**Volume per atom of Hf4TiC5 (Immm) as a function of biaxial strain in the (100) plane**

Goal: the biaxial strain in the (100) plane where Hf4TiC5 (Immm)'s volume per atom comes to 12.321 Å³, within 0.030 Å³. Calculations are done with MACE-MPA-0 in MACE. Runs are possible only at -1.6, -0.8, 0, +0.8 and +1.6 %.

Start at 0 %. The result is 12.190 Å³. The result is too low. Recall that stretching a crystal usually gives it more volume. We therefore try +1.6 % and get 12.479 Å³.

From the last two runs, a straight line puts the target at about +0.73 %. The nearest setting is +0.8 %. There we get 12.334 Å³. This is within the tolerance of the target value. We stop here after three runs.